### Selecting one of the crystals that contain aluminium by its estimated Vickers hardness

Which of 12 crystals that contain aluminium has an estimated Vickers hardness of 3.1 GPa, within 0.5 GPa? We calculate the estimated Vickers hardness with PET-OMat-S in UPET, one candidate at a time.

From earlier calculations, the formation energy of each candidate is known:

| candidate | formation energy (eV/atom) |
|---|---|
| Al3Ga2InSb6 (P3m1) | -0.124 |
| AlInSbAs (P3m1) | -0.212 |
| AlGa5N6 (R3) | -0.675 |
| Al2Ga2Sb3As (Cm) | -0.201 |
| Al3GaIn4As8 (I-4m2) | -0.323 |
| Al3AsPN (P3m1) | -0.511 |
| Al2Ga2SbAsP2 (C2) | -0.370 |
| Al2BAsP2 (I-4m2) | -0.254 |
| InAlSb2 (P3m1) | -0.109 |
| AlGa3In4As8 (I-4m2) | -0.283 |
| AlGa2In2P5 (I-4m2) | -0.371 |
| Al4GaN5 (R3m) | -1.256 |

For crystals that contain aluminium, a higher formation energy mostly means a lower estimated Vickers hardness. We use this to choose the next candidate.

The search begins with Al3Ga2InSb6, which gives 3.7 GPa.

Too high. We move to a higher formation energy and pick InAlSb2, whose formation energy is -0.109 eV/atom. This gives 3.3 GPa.

This is the crystal we wanted. It took two runs.